Which of 13 crystals of space group Fd-3m has a minimum direct gap of 0.88 eV, within 0.10 eV? The minimum direct gap is calculated with r2SCAN in GPAW, one candidate at a time. The table below lists the formation energy of every candidate, taken from earlier calculations.

| candidate | formation energy (eV/atom) |
|---|---|
| Sc2Zr2O7 | −3.561 |
| Sc2Si2O7 | −3.335 |
| Sc2Sn2O7 | −2.666 |
| Y2Si2O7 | −3.333 |
| Os2Sb2O7 | −1.071 |
| Sc2Ti2O7 | −3.477 |
| La2Ti2O7 | −3.565 |
| SnSe2 | −0.423 |
| Y2Ti2O7 | −3.648 |
| Ge3N4 | −0.064 |
| SnS2 | −0.521 |
| Sn3N4 | 0.071 |
| Cu2O | −0.236 |

Earlier results for crystals of space group Fd-3m show that those with a higher formation energy mostly have a smaller minimum direct gap. This guides the choice.

The first candidate is SnS2, with a minimum direct gap of 1.61 eV. To bring the value down, we pick a crystal whose formation energy is higher: Sn3N4, at 0.071 eV/atom. The result is 0.94 eV. No further crystals need to be checked, since this one is within the tolerance of the target.